### Crystals with the wurtzite structure screened for a target band gap

Among 13 crystals with the wurtzite structure, one is sought with a band gap of 0.730 eV, within 0.100 eV. Since each band gap must be calculated with rev-vdW-DF2 in VASP 6.6.1, the candidates are taken one by one.

The formation energy of each candidate is known from earlier calculations and is listed in the following table.

```
candidate  formation energy (eV/atom)
CuS                           -0.2671
AlN                           -1.5972
GaN                           -0.6012
GeSe                          -0.0940
GeS                           -0.1930
BeS                           -1.2224
CuO                           -0.5662
SnSe                          -0.3075
BS                             0.3674
GeTe                           0.0784
HgBr                          -0.2342
SnO                           -1.0289
HS                             0.2347
```

For crystals with the wurtzite structure, earlier results indicate that a higher formation energy mostly goes with a smaller band gap, and the choice of candidates is guided by this. The calculation for GaN, the first candidate, yields 1.801 eV. The result exceeds the target. The next candidate therefore has a higher formation energy: GeS (-0.1930 eV/atom), which gives 0.868 eV. From the last two results, a linear estimate places the target near a formation energy of -0.1326 eV/atom. GeSe, with -0.0940 eV/atom, is the nearest candidate left and gives 0.802 eV. This crystal is therefore the one that was sought, and the search ends here.